The aim is to find the biaxial strain in the (001) plane that brings the minimum direct gap of ZrHfO4 (P-4m2) to 3.992 eV, within 0.050 eV. This is done by a sequence of calculations with PBE in VASP. The settings open to calculation are restricted to -1.2, 0, +1.2 and +2.4 %.

At 0 %, the first run yields 4.337 eV.

This exceeds the target, but one run alone does not reveal how the value responds to the setting. A second run at -1.2 % gives 4.418 eV.

The change was in the wrong sense, and the setting is therefore moved to the other side, to +1.2 %, where 4.140 eV is obtained.

If the last two runs are joined by a straight line, the target is reached at about +2.5 %. The nearest setting that can be used is +2.4 %, where the value is 3.891 eV.

Although the results for the neighbouring settings +1.2 % and +2.4 % lie on either side of the target of 3.992 eV, both fall outside the tolerance. The best available result is therefore that for +2.4 %, namely 3.891 eV. If the result is assumed to vary linearly between +1.2 % and +2.4 %, the target corresponds to about +1.9 %.